### Finding the strain along [010] under uniaxial stress that gives NiPd2Pt5Si8 (Pm) the wanted volume per atom

At which strain along [010] under uniaxial stress does NiPd2Pt5Si8 (Pm) have a volume per atom of 14.88 Å³? We accept a deviation of 0.01 Å³. The calculations use PET-OMat-S in UPET 0.3.1. The available settings are -1.2, 0, +1.2 and +2.4 %. No other values can be used.

The search starts at +2.4 %, with a result of 14.97 Å³. So far the result is too high. We use a known fact here: stretching a crystal usually gives it more volume. This points to 0 %, which gives 14.88 Å³. The result is within the tolerance. The search is done.